**Searching among crystals of space group Pmc2_1 that contain silicon for a prescribed formation energy**

We seek, among 13 crystals of space group Pmc2_1 that contain silicon, a crystal with a formation energy of -0.661 eV/atom to within 0.010 eV/atom. Each candidate is calculated in turn with LDA, using VASP.

Previous calculations have already established the volume per atom of the candidates, and these values are listed here.

| candidate | volume per atom (Å³) |
|---|---|
| PdIrSi2 | 14.2 |
| PdPtSi2 | 14.6 |
| Mn2CoIrSi2 | 12.0 |
| VPt2Si3 | 13.9 |
| Pt2MoSi3 | 14.4 |
| CoNi3Si2 | 10.3 |
| ZrPt2Si3 | 15.8 |
| Ni2SiGe | 12.2 |
| NiPtSi2 | 13.1 |
| ZrTiSi2 | 15.7 |
| NbPt2Si3 | 14.9 |
| SiGeSn2N4 | 12.9 |
| NiPdSiGe | 13.6 |

Earlier results for crystals of space group Pmc2_1 that contain silicon show that those with a larger volume per atom mostly have a lower formation energy. This guides the choice among the candidates.

We begin with Ni2SiGe, for which the calculation gives -0.484 eV/atom. This is too high, so a crystal with a larger volume per atom comes next: Pt2MoSi3, whose volume per atom is 14.4 Å³. It gives -0.700 eV/atom. Taking the last two results as lying on a straight line, one expects the target near a volume per atom of 14.0 Å³. We therefore calculate VPt2Si3, whose volume per atom of 13.9 Å³ is the closest left, and obtain -0.685 eV/atom. Joining the last two results by a straight line suggests a volume per atom of about 13.1 Å³ for the target. Among the crystals not yet calculated, NiPtSi2, with 13.1 Å³, lies nearest, and its result is -0.668 eV/atom. This is the crystal that was sought, and the search ends here.